Dependence of the density of LaLuMgO4 (I4mm) on pressure

At what pressure does the density of LaLuMgO4 (I4mm) equal 8.24 g/cm³ to within 0.03 g/cm³? This is determined by PBEsol calculations in VASP. Runs can be performed at 0, 3, 6, 9 and 12 GPa, and at no other setting.

The search begins at 3 GPa, where the value obtained is 7.84 g/cm³.

Present result: too low. Relevant relation: pressure raises the density. Next setting: 6 GPa. Result at 6 GPa: 7.98 g/cm³.

Assuming a straight line through the last two results, the target lies near 11.6 GPa. The run is made at the closest available setting, 12 GPa, and gives 8.23 g/cm³.

The deviation from 8.24 g/cm³ is within the tolerance. The search is complete after three runs.